The biaxial strain in the (0001) plane is varied until the density of Si5GeSnC5 (P3m1) equals 4.31 g/cm³ to within 0.01 g/cm³. Each run is a calculation with PBE in VASP. Runs can be carried out at -1, -0.5, 0, +0.5 and +1 % only.

The first run, at 0 %, gives 4.24 g/cm³. The present value is too low. As stretching a crystal usually lowers its density, the appropriate next setting is -1 %. The calculation at this setting gives 4.31 g/cm³. The result matches the target within the tolerance, and the workflow stops after two runs.